For SrIBr (P4/nmm), the pressure giving a band gap of 3.449 eV within 0.004 eV is located with LAK calculations in VASP 6.6.1. Runs are restricted to 0, 0.5, 1 and 1.5 GPa, and no other settings can be used.

The first run, at 0 GPa, gives 3.527 eV. A result above the target was obtained at the very first setting, which lay at one end of the range. Only one direction was therefore left open, and 0.5 GPa was run next, giving 3.499 eV. The linear estimate based on the last two runs is 1.39 GPa. Taking the nearest available setting, 1.5 GPa, yields 3.446 eV. This result lies within the tolerance of the target value, so no further runs were made.